This entry searches 17 crystals that contain tin for a minimum direct gap of 2.8 eV within 0.1 eV, calculating one candidate at a time by HSE06+D3(BJ) in VASP 6.6.1. The structures used here had been relaxed beforehand with PBEsol, not with the method of the calculations themselves. For every candidate I already have the mean atomic mass, as the following table shows.

```
candidate    structure  mean atomic mass (u)
GeSnN2            Ima2                  54.8
Sn2Se3S             C2                  84.4
Zn5SnS6           P3m1                  53.2
ZnSnSb2          I-42d                 106.9
SnO2            rutile                  50.2
MgSnN2            P3m1                  42.8
SiSn       zinc blende                  73.4
SnO2            P3_121                  50.2
MgSnO2          P2_1/m                  43.8
K2GeSnCl6       P4/mmm                  48.2
SnC        zinc blende                  65.4
Si2GeSnO8         Pmmm                  31.3
SnPbC2           P-4m2                  87.5
SiGe2SnO8         Imm2                  35.0
InCuSn2P4          I-4                  67.5
CaGaSnH           P3m1                  57.4
ZnSnAs2          I-42d                  83.5
```

I choose candidates with the help of earlier results for crystals that contain tin: in these, the mean atomic mass and the minimum direct gap mostly move in opposite directions, so a higher mean atomic mass points to a smaller minimum direct gap.

I start with Sn2Se3S and obtain 2.1 eV. That is too low, so I turn to a crystal with a lower mean atomic mass: SiSn, whose mean atomic mass is 73.4 u. It gives 1.4 eV. This goes against the rule: SiSn lies further from the target than before. So mean atomic mass alone does not settle the matter, and I continue. To bring the value up I take SnO2 (rutile), whose mean atomic mass of 50.2 u is lower. It yields 2.8 eV. With this result the crystal matches the target, and I stop.